The aim is to find the pressure at which Ta2O5 (Cmmm) has a transverse speed of sound of 3.036 km/s to within 0.002 km/s, using PBEsol in VASP. Calculations can only be run at the following settings: 1.5, 3, 4.5 and 6 GPa.

Starting at 3 GPa, we obtain 3.032 km/s. The value lies below the target, so a second point at 1.5 GPa was calculated to fix the direction. It gives 3.037 km/s. This is close enough to 3.036 km/s, and the search ends after two runs.